The aim is to identify, among 10 crystals that contain gallium, a crystal with an elastic constant C33 within 8 GPa of 102 GPa. The elastic constant C33 is obtained with PBE in VASP for a single candidate at a time.

Listed below is the formation energy of each candidate, as found in earlier calculations.

```
candidate          formation energy (eV/atom)
Ti2GaCuO6 (R3)                        -2.2742
GaIn2As3 (P3m1)                       -0.2490
Ga2O3 (P-3m1)                         -1.6892
GaCuPCl (R3m)                         -0.4255
Ga2In3As3P2 (R3m)                     -0.2532
YGaO3 (P6_3/mmc)                      -2.7277
ZnGaInTe4 (I-4)                       -0.3767
GaAlP2 (R3m)                          -0.5250
AlGa2InO6 (P-3m1)                     -1.9571
Ga3SbAs2 (P3m1)                       -0.2550
```

Among crystals that contain gallium, a higher formation energy has generally gone together with a lower elastic constant C33 in earlier results, and the search makes use of this.

1. The search begins with AlGa2InO6. Its elastic constant C33 is calculated to be 285 GPa.
2. Since the value is too high, GaIn2As3 is calculated next, its formation energy (-0.2490 eV/atom) being higher. The result is 103 GPa.

Since this result is within the tolerance, the crystal in question is the one looked for.